Which of 12 crystals of two elements has a volume per atom of 22.66 Å³, within 1.00 Å³? The volume per atom is calculated for one candidate at a time. The calculations use PBEsol in the unnamed plane-wave code.

No calculation is needed for the mean atomic mass. It is known for every candidate, as listed.

| candidate | mean atomic mass (u) |
|---|---|
| TiNi (P4/mmm) | 53 |
| Ga3Sb (I4/mmm) | 83 |
| ScGa3 (Cu3Au type) | 64 |
| AlNi3 (Fmm2) | 51 |
| TiAl (rock salt) | 37 |
| Re2C (P6_3/mmc) | 128 |
| Sn2O (Pn-3m) | 84 |
| Al5Ru3 (Pmmm) | 55 |
| CsI (Pm) | 130 |
| TlBr (zinc blende) | 142 |
| BC5 (I-4m2) | 12 |
| CdI2 (P-3m1) | 122 |

The choice is guided by earlier results. In crystals of two elements, the mean atomic mass and the volume per atom mostly rise together. A higher mean atomic mass points to a larger volume per atom. TlBr is calculated first. The result is 48.84 Å³. Too high. The next candidate needs a lower mean atomic mass. That is Al5Ru3, at 55 u. Its result is 13.57 Å³. A straight line through the last two results puts the target at a mean atomic mass of about 77 u. Among the crystals left, Ga3Sb comes nearest, at 83 u. It gives 20.61 Å³. The last two results define a straight line. That line meets the target at a mean atomic mass near 91 u. So Sn2O is next, at 84 u. It yields 22.28 Å³. The search ends here. This crystal is the one sought.